**Locating the biaxial strain in the (0001) plane at which Li2TaNbO6 (R3) attains a target density**

We determine the biaxial strain in the (0001) plane at which the density of Li2TaNbO6 (R3) reaches 6.18 g/cm³ to within 0.01 g/cm³, using LDA calculations in VASP. No settings other than -1.6, -0.8, 0, +0.8 and +1.6 % were included in the calculations.

An initial run at 0 % yields 6.25 g/cm³.

The present value is too high. Because stretching a crystal usually lowers its density, the appropriate next setting is +0.8 %, and this yields 6.19 g/cm³. Agreement with 6.18 g/cm³ is thus achieved within the tolerance, concluding the search after two runs.